**Which of the crystals of space group P-43m has the wanted shear modulus**

This search goes through 16 crystals of space group P-43m to find one whose shear modulus is 83.24 GPa, within 3.00 GPa. Candidates are run one at a time with MACE-MPA-0 in MACE. We start from the volume per atom of the candidates, taken from earlier calculations and collected in the table below.

| candidate | volume per atom (Å³) |
|---|---|
| GaIn3As4 | 28.2 |
| Ta4Fe4BiSb3 | 17.3 |
| Ta3SiC4 | 12.9 |
| Y2Mg3As4 | 29.5 |
| Ga3In5Au4 | 23.2 |
| Y2Mg3Sb4 | 35.9 |
| In4PN3 | 18.0 |
| GaAl3As4 | 23.5 |
| Hg3Sb2P4 | 26.6 |
| In3BN4 | 12.6 |
| Nb4Co4SiGe3 | 15.6 |
| TaSi3C4 | 11.4 |
| Si3Sn5 | 29.1 |
| Y2Mg3Bi4 | 37.8 |
| Y2Mg3P4 | 26.4 |
| B4As3P | 13.3 |

For crystals of space group P-43m, earlier results suggest that the shear modulus is mostly lower when the volume per atom is larger. The choice of candidates follows this trend.

1. For the first candidate, Y2Mg3Bi4, the calculation gives 4.44 GPa.
2. Too low, so we choose a smaller volume per atom. The next candidate is Nb4Co4SiGe3 (15.6 Å³), which gives 80.22 GPa.
3. Fitting a straight line to the last two results places the target at a volume per atom of about 14.7 Å³. B4As3P, at 13.3 Å³, is the closest of those left, and its result is 83.44 GPa.

That settles it after three runs: this crystal is the one we were looking for.